For ZrTi2SnO8 (I-4), the task is to locate the strain along [001] under uniaxial stress that gives a transverse strain of -0.27 %, with a tolerance of 0.03 %. The runs are done with rigid-ion Morse in LAMMPS. Runs exist for -2.4, -1.2, +1.2 and +2.4 % and for no other settings, so the question has to be answered on this grid.

A first calculation at -1.2 % yields 0.16 %.
Our current result is too high. We know from physics that a crystal that is stretched in one direction usually shrinks across it. This points to +1.2 % as the next setting, and the calculation gives -0.14 %.
A linear estimate based on the last two runs places the target at roughly +2.2 %. At +2.4 %, the closest setting we can use, the result is -0.26 %.
With this value inside the tolerance, the search is complete after three runs.